At which strain along [010] under uniaxial stress does the density of LaHfNO2 (I2_12_12_1) reach 8.83 g/cm³, within 0.01 g/cm³? Calculations with PBEsol in the unnamed plane-wave code are used to find out. The available settings are limited to -2, -1, 0, +1 and +2 %.

At +2 %, the first result is 8.75 g/cm³.
+1 % comes next, because the value is too low and stretching a crystal usually lowers its density. This run gives 8.79 g/cm³.
The last two runs, joined by a straight line, suggest about 0.0 %. At 0 %, the nearest setting on offer, the result is 8.82 g/cm³.
That falls within tolerance, which finishes the search in three runs.

Below is a summary of all runs, in the same order in which they were carried out.

| strain (%) | density (g/cm³) |
|---|---|
| 2 | 8.75 |
| 1 | 8.79 |
| 0 | 8.82 |